Here's a search for the share of La replaced by Li at which La (fcc) has a lattice parameter a of 4.7036 Å (tolerance 0.0400 Å). All runs are PBEsol, done in Quantum ESPRESSO 7.5. Only 0, 25, 75 and 100 % are available as settings for the runs, so intermediate values can't be checked directly.

First run: 100 %, giving 4.3218 Å. Since the first run used an extreme setting and its value was too low, the search can only move one way from there. The next run, with 75 %, gave 4.7234 Å. That's within the tolerance, so the search is done. For exactly 4.7036 Å, interpolation between runs gives a setting of about 76.2 %.